Calculations with MACE-MPA-0 in MACE are made for one candidate after another, to find which of 10 crystals of two elements has a Young's modulus of 340 GPa within 8 GPa. For each candidate, previous calculations provide the volume per atom, as shown below.

| candidate | structure | volume per atom (Å³) |
|---|---|---|
| HgS | rock salt | 21.869 |
| HfSi2 | Fddd | 16.130 |
| CoCu5 | C2/m | 11.828 |
| Nb2W3 | Fmmm | 16.840 |
| GaSb | wurtzite | 29.719 |
| Co3Cu | C2/m | 11.201 |
| Al2Ir | antifluorite | 17.018 |
| NiRu2 | P-3m1 | 13.154 |
| Si9C | Imm2 | 18.199 |
| Co3Cu | P-6m2 | 11.193 |

Earlier results for crystals of two elements show that those with a larger volume per atom mostly have a lower Young's modulus. This guides the choice of candidates. For the first candidate, Nb2W3, the Young's modulus is found to be 279 GPa. This is too low, so a crystal with a smaller volume per atom is taken next: NiRu2, whose volume per atom is 13.154 Å³. It gives 338 GPa. This crystal fulfils the requirement. No further candidates are examined.